## Setting the mean nearest-neighbour distance of Nb4CN3 (Pmm2) through the choice of shear strain between [100] and [001]

Question: at which shear strain between [100] and [001] does the mean nearest-neighbour distance of Nb4CN3 (Pmm2) reach 2.200 Å, within 0.001 Å? We answer it with calculations using TPSS in VASP. The available settings are 0, +1.12, +2.25 and +3.38 %. There are no runs at any other setting.

The first run is at 0 % and gives 2.203 Å. We started at one end of the settings and landed too high. So the search continues on the only side left, with +1.12 %, giving 2.200 Å. Inside the tolerance. The search finishes after two runs.